# The biaxial strain in the (010) plane at which HfNiSiGe (Pmn2_1) reaches a target density of states near the Fermi level

For HfNiSiGe (Pmn2_1), we search for the biaxial strain in the (010) plane that brings the density of states near the Fermi level to 0.284 states/eV per atom. A result within 0.006 states/eV per atom counts as a match. The method is PBEsol, and the program is Quantum ESPRESSO. Only the following settings are possible for the runs: -2.4, -1.2, 0, +1.2 and +2.4 %.

The first result, at 0 %, is 0.318 states/eV per atom. The result is too high. One run is not enough to show the direction. So we also run at +2.4 %, which gives 0.370 states/eV per atom. A linear estimate from the last two runs gives about -1.6 %. The closest setting we have is -1.2 %. The run there gives 0.288 states/eV per atom. That is close enough to the target of 0.284 states/eV per atom. The search stops here.